This search looks for the share of In replaced by Al at which In (I4/mmm) has a lattice parameter a of 2.8714 Å, within 0.0300 Å. Each run uses rSCAN in VASP. Runs are available only at 0, 25, 50, 75 and 100 %.

At 75 %, the first run gives 2.9386 Å. The value is above the target. The direction is not yet known. A second run at 50 % gives 3.0298 Å.

The last two runs, joined by a straight line, point to about 93 %. The next run is at 100 %, the nearest setting. It gives 2.8125 Å. The settings 75 % and 100 % are neighbours. The target of 2.8714 Å lies between their results. Neither result is within the tolerance. The closer one is 100 %, with 2.8125 Å. A straight line between the two results reaches the target at about 88 %.